Sr (fcc), entropy at 298 K. Want 52.62 J/(K·mol of atoms), within 0.10 J/(K·mol of atoms). Will scan pressure. PET-OMAD-S calculations in UPET. Settings are limited to 0, 0.5, 1 and 1.5 GPa. Other values cannot be run.

At 0 GPa the value is 53.66 J/(K·mol of atoms).

The value from the first run was too high. That run was already at an end of the available settings. So the search moves to the one side left. Next is 0.5 GPa, with 52.62 J/(K·mol of atoms). This meets the target of 52.62 J/(K·mol of atoms). Done after two runs.